# A search among crystals that contain neodymium for a given Debye temperature: progress report

Using PET-OMat-S in UPET 0.3.1, we calculate the Debye temperature of 10 crystals that contain neodymium one at a time until we find one at 510 K, within 20 K. Earlier calculations already give the volume per atom for every candidate. These values are collected here.

| candidate | structure | volume per atom (Å³) |
|---|---|---|
| Nd2AlFeO6 | Fm-3m | 10.92 |
| NdSn2Pb | P4/mmm | 28.34 |
| RbNdMgHg | F-43m | 33.43 |
| NdNiO3 | cubic perovskite | 11.15 |
| NdFeAgSi3 | P-6m2 | 16.57 |
| NdIrGe3 | I4mm | 20.05 |
| NdB6 | Pm-3m | 10.09 |
| KNdMgHg | F-43m | 31.19 |
| LiNdMgHg | F-43m | 24.26 |
| LaNdBi2 | R-3m | 35.77 |

Among crystals that contain neodymium, a larger volume per atom has mostly gone together with a lower Debye temperature in earlier results. That trend helps decide which candidate to try next.

1. The first candidate is NdSn2Pb, and its Debye temperature comes out as 137 K.
2. Since the value is too low, we picked NdNiO3, which has a smaller volume per atom of 11.15 Å³. The result is 523 K.

This crystal is the one we were looking for, so the search stops here.